# Searching crystals of space group P-6m2 for a given mean nearest-neighbour distance

One of 12 crystals of space group P-6m2 is to be found whose mean nearest-neighbour distance is 2.399 Å, to within 0.030 Å. r2SCAN+D3(BJ)-ATM calculations in the unnamed plane-wave code treat one candidate at a time. Already known for every candidate is its mean atomic mass:

| candidate | mean atomic mass (u) |
|---|---|
| Al4B4As3PN4 | 28.93 |
| WMoS4 | 68.01 |
| GaInSe2 | 85.62 |
| In2CuSnO6 | 50.79 |
| WMoO4 | 57.30 |
| ReMo3S8 | 60.88 |
| Na2LiCuTe2 | 61.94 |
| WMoSe4 | 99.28 |
| WSnS4 | 71.80 |
| ZnGeN2 | 41.51 |
| HfSiO4 | 45.10 |
| ZnIn2SnO6 | 50.97 |

For crystals of space group P-6m2, a higher mean atomic mass has mostly gone with a larger mean nearest-neighbour distance in earlier results, and the choice follows this.

For In2CuSnO6, the first candidate, the mean nearest-neighbour distance is 2.005 Å. Since the value is too low, the next candidate has a higher mean atomic mass: WSnS4, with 71.80 u. Result: 2.496 Å. Linear estimate from the last two results: mean atomic mass about 67.65 u. The nearest remaining candidate, WMoS4 at 68.01 u, gives 2.404 Å. This matches the target of 2.399 Å, so this crystal is the one sought. The search ends after three runs.